Which strain along [0001] under uniaxial stress brings the band gap of MoSe2 (P6_3/mmc) to 0.677 eV, within 0.008 eV? Calculations with LDA, done in Quantum ESPRESSO, settle this. The structures used here come from a relaxation with PBE+D3(BJ). That step came first. Runs are possible only at -1, 0, +1 and +2 %.

The first run, at +2 %, gives 0.784 eV. The value from the first run is too high. That run used an extreme setting, so only one direction is left. We take +1 % next. The result is 0.731 eV. From the last two runs, a straight line puts the target at about 0.0 %. At 0 %, the closest setting, the run gives 0.678 eV. This lies within the tolerance. The search is complete after three runs.